The target is a volume per atom of 26.42 Å³, within 0.60 Å³, among 11 crystals of space group P4/nbm. Each candidate is calculated separately with PBEsol in VASP 6.6.1.

For all candidates the mean atomic mass is known beforehand:

| candidate | mean atomic mass (u) |
|---|---|
| PtSn4 | 133.98 |
| LaGa6 | 79.61 |
| ZrHfSe4 | 97.60 |
| HfSnO4 | 60.20 |
| AuBi4 | 206.58 |
| YTaO4 | 55.64 |
| SrHf2PbO6 | 74.78 |
| PtGe4 | 97.12 |
| LaSi6 | 43.92 |
| PtPb4 | 204.78 |
| LaIn6 | 118.26 |

Among crystals of space group P4/nbm, a higher mean atomic mass mostly goes with a larger volume per atom, according to earlier results. The search uses this.

1. The first candidate is ZrHfSe4, with a volume per atom of 23.12 Å³.
2. Too low. Moving to a higher mean atomic mass, the next candidate is PtSn4 (133.98 u), which yields 23.45 Å³.
3. The value is too low, so PtPb4 is tried next for its higher mean atomic mass of 204.78 u. It gives 26.66 Å³.

Being close enough to 26.42 Å³, this crystal ends the search.